Calculations with VASP, using PBEsol, are performed candidate by candidate in order to find which of 10 crystals of space group C2/m that contain sulfur has a static permittivity of 24, within 1. Earlier calculations give the band gap of each candidate, as listed in the table below.

\begin{tabular}{lr}
\hline
candidate & band gap (eV) \\
\hline
YTlTeS & 1.29 \\
Na3Lu2YS6 & 2.10 \\
Sr2PtSO6 & 1.86 \\
NaLi2Y3S6 & 1.94 \\
Mg3ZnS4 & 1.66 \\
Na3Y2InS6 & 1.86 \\
Na3LuY2S6 & 2.12 \\
Na3ScIn2S6 & 1.78 \\
Mg5ZnS6 & 1.81 \\
Na3Sc2InS6 & 1.61 \\
\hline
\end{tabular}

Among crystals of space group C2/m that contain sulfur, a larger band gap has generally gone together with a lower static permittivity in earlier results. The search makes use of this.

The first candidate is Sr2PtSO6, whose static permittivity comes out at 10. To raise the result, a candidate with a smaller band gap is needed, and YTlTeS (1.29 eV) is calculated next, giving 25. This is the crystal that was sought, and the search ends after two runs.